Among 11 crystals of four elements, one with a band gap of 3.6 eV, within 0.1 eV, is sought. Each candidate gets its own PBE calculation in SIESTA 5.4.2. These calculations use structures previously relaxed with PBEsol. The table gives the mean atomic mass of each candidate, known in advance.

```
candidate            mean atomic mass (u)
LiScAs2O7 (C2)                      28.52
CaLaScO4 (I4mm)                     41.13
MnGe3TeSe3 (P4/mmm)                 79.67
ScNbGe2O8 (I-4)                     34.26
HfNbCrN3 (P3m1)                     60.90
Ta3Al2Si2C3 (R3m)                   68.90
YSc2In2N5 (P-1)                     47.85
BaRu2Sb2S (P4/mmm)                 102.51
Ba2TiSnO6 (Amm2)                    53.72
Zr2TaSbN4 (P-6m2)                   67.65
HfCdB2O6 (R-3)                      40.85
```

Among crystals of four elements, a higher mean atomic mass has mostly gone with a smaller band gap in earlier results, so that guides which candidate to try. The search begins with ScNbGe2O8, whose band gap is 2.9 eV. That is below the target, so the next candidate should have a lower mean atomic mass: LiScAs2O7, whose mean atomic mass is 28.52 u. It gives 3.6 eV. This is the crystal sought, and the search ends.